For Sn2PbS3 (P-3m1), the strain along [1-100] under uniaxial stress is to be found at which the mean nearest-neighbour distance equals 2.9316 Å to within 0.0008 Å. The question is answered by calculations with MACE-MPA-0, using MACE. No settings other than -2.25, -1.5, -0.75 and 0 % were considered in the calculations.

The value obtained in the first run, at −0.75 %, is 2.9374 Å. The next run used −1.5 %, which gave 2.9318 Å. This setting was chosen on the side indicated by physics, since stretching a crystal usually moves its atoms apart and the preceding value was too high. This value lies within the tolerance, so the search was concluded after two runs.